The search covers 11 crystals of three elements for a band gap of 1.969 eV ± 0.080 eV. Each candidate is calculated separately with PW91 in PySCF. All structures had been relaxed with PBEsol before these calculations. Known mean atomic mass for all candidates is listed below.

```
candidate         mean atomic mass (u)
Zr2CN (P3m1)                      52.1
Tl3AsS3 (R3m)                    112.0
KErH2 (P-3m1)                     52.1
AlGa3P4 (P3m1)                    45.0
BaTiO3 (R3m)                      46.6
PbTiO3 (P4mm)                     60.6
Al3GaBi4 (P-43m)                 123.3
AlAgS2 (I-42d)                    49.7
Si3SnC4 (P3m1)                    31.4
SiPbSb2 (R3m)                    119.7
Al2SbAs (P3m1)                    62.7
```

The choice is guided by earlier results for crystals of three elements: where the mean atomic mass is higher, the band gap is mostly smaller. The search starts with SiPbSb2: band gap is 0.000 eV. BaTiO3 follows, chosen for its lower mean atomic mass of 46.6 u. Result: 2.200 eV. The value is too high. Zr2CN, whose mean atomic mass is higher at 52.1 u, gives 0.000 eV. The value is too low. AlAgS2, whose mean atomic mass is lower at 49.7 u, gives 1.930 eV. The target is met within the tolerance, and this crystal ends the search.